Here the candidates are 13 crystals of three elements, and the target is a minimum direct gap of 0.910 eV within 0.200 eV. We compute it with LDA in VASP 6.6.1 for one crystal at a time. Each crystal structure was first relaxed with PBE, and the calculations started from these geometries. The table lists the mean atomic mass of the candidates, which is known in advance.

```
candidate  structure  mean atomic mass (u)
HfSn3O8           Pm                  55.2
Zr2HfO6        P-3m1                  50.8
Si2GeO6           C2                  25.0
RbGeI3        P2_1/m                 107.8
Hf4SeS7          R3m                  84.8
ZnCd4Te5        Imm2                 115.3
Al2InP3         P3m1                  43.6
TiSi2O6         C222                  22.2
ZnSiN2          P3m1                  30.4
Ge2TeS            Pm                  76.2
AlGa5As6          R3                  68.8
YScO3            R32                  36.4
TiWO5           I4mm                  44.5
```

For crystals of three elements, earlier results suggest a simple rule: a higher mean atomic mass usually means a smaller minimum direct gap. We let this rule steer the search.

For Zr2HfO6, the first crystal we calculate, the minimum direct gap is 3.547 eV. That is too high, so the next candidate has a higher mean atomic mass: RbGeI3, with 107.8 u. It gives 2.460 eV. The value exceeds the target, so ZnCd4Te5, with a higher mean atomic mass of 115.3 u, comes next and gives 0.412 eV. The search ends here without a match. From the results so far and the rule we used to guide the search, the crystal we want should have a mean atomic mass between 107.8 u and 115.3 u, but none of the untried candidates falls in that range. The closest result was that of ZnCd4Te5, at 0.412 eV.